**How the biaxial strain in the (010) plane sets the volume per atom of ZrCo2SnH6 (Amm2)**

For ZrCo2SnH6 (Amm2), we look for the biaxial strain in the (010) plane that brings the volume per atom to 8.84 Å³, allowing a tolerance of 0.01 Å³. Each run is a PBE calculation in VASP. Keep in mind that runs are possible at 0, +0.5, +1 and +1.5 % and at no other settings.

At +1.5 %, the first calculation yields 8.99 Å³. We know that stretching a crystal usually gives it more volume. With the current value too high, this points to +1 % as the next setting, and the run there gives 8.96 Å³. We moved in the right direction but did not go far enough. The next run is at +0.5 %, further on, and gives 8.90 Å³. A straight line through the last two runs reaches the target at about 0.00 %. The nearest setting available is 0 %, which gives 8.84 Å³. Since this falls within the tolerance, the search ends after four runs.